From 16 crystals of three elements, a crystal with an effective electron mass of 0.333 mₑ, within 0.020 mₑ, is to be found. Candidates are calculated singly with PBEsol+D3 in SIESTA.

Earlier calculations give the following values of minimum direct gap for the candidates.

```
candidate,structure,minimum direct gap (eV)
Ba4As2O,I4/mmm,0.7
MgSn3O4,I4mm,1.6
MgZnBr4,P2/m,3.6
BaSrO4,Cmmm,2.4
MgB2Br8,P-3m1,2.0
Mg3PbF8,Pm-3m,4.9
Cd3Te2S,I-4m2,0.7
Zn3Te2Se,P3m1,0.7
Cd2PbS3,I-4m2,1.3
BSbO4,P6_422,2.0
Na3BrCl2,P-3m1,4.3
Al2SbP,P3m1,0.3
SrMgSe2,R-3m,2.4
ZnGeBr6,R3,1.3
MgSn3O4,Amm2,1.8
Mg3Te2S,I-4m2,2.3
```

For crystals of three elements, earlier calculations indicate that the effective electron mass is mostly larger where the minimum direct gap is larger. Candidates are selected with this in mind. The first candidate is Al2SbP, with an effective electron mass of 0.164 mₑ. This is too low, so a crystal with a larger minimum direct gap is taken next: Cd2PbS3, with 1.3 eV. It gives 0.276 mₑ. The linear estimate based on the last two results is a minimum direct gap of 1.8 eV. MgSn3O4 (Amm2), with 1.8 eV, is the closest candidate left, and 0.289 mₑ is obtained. A linear estimate from the last two results places the target near a minimum direct gap of 3.5 eV. The closest remaining candidate, MgZnBr4 at 3.6 eV, yields 0.325 mₑ. This crystal is therefore the one that was sought, and the search ends.